Calculations with PBE in CP2K 2026.2, made for one candidate at a time, are to find which of 12 films that contain hafnium has an electron affinity of 2.289 eV, within 0.100 eV. All structures used here had first been relaxed with PBEsol. The band gap of every candidate is known from previous calculations and is collected in the following table.

```
candidate	crystal structure	film	band gap (eV)
HfVO4(100)	Cmmm	6.5 Å	0.6
HfTiO4(001)	P-42_1m	18.5 Å	2.3
HfO2(010)	P2_1/c	7.8 Å	2.0
Hf3SnO8(001)	Immm	6.8 Å	3.2
SrHfO3(100)	I4/mcm	8.6 Å	3.7
BaSrHf2O6(100)	I-42m	11.6 Å	3.8
HfCdAs2O8(100)	I-4m2	6.9 Å	2.8
ZrHfSe4(100)	I-4m2	5.3 Å	0.8
ZrHfO4(010)	Pmmn	3.6 Å	3.7
HfSiC2(11-20)	R3m	6.6 Å	0.8
HfCdO3(11-20)	R3c	5.5 Å	2.1
Y2HfGeO7(010)	Cm	9.3 Å	3.7
```

Earlier results for films that contain hafnium show that those with a larger band gap mostly have a smaller electron affinity. This relation guides the choice among the candidates.

The first candidate is HfCdO3(11-20), whose electron affinity comes out as 3.813 eV. The result is too high. The next candidate therefore has a larger band gap: SrHfO3(100), at 3.7 eV, which gives 2.286 eV. The value matches 2.289 eV within the tolerance, so this is the crystal sought.